# Finding the share of S replaced by Te that gives Zn4Be2Se3S3 (Cm) a chosen mean nearest-neighbour distance

The aim is to set the share of S replaced by Te so that Zn4Be2Se3S3 (Cm) reaches a mean nearest-neighbour distance of 2.280 Å, to within 0.008 Å. Calculations with PET-OMat-S in UPET are used for this. Runs are only possible at 0, 33.3, 66.7 and 100 %.

Run one, at 33.3 %, returns 2.306 Å.

The value is above the target. To find out which way to move, we add a run at 66.7 %. This gives 2.375 Å.

The value moved away from the target. So we go the other way, to 0 %. This gives 2.265 Å.

We stop here with no setting found. Between the neighbours 0 % and 33.3 %, the results straddle 2.280 Å. Neither is within the tolerance. 0 % is nearest, giving 2.265 Å. A straight line through both results hits the target at around 12 %.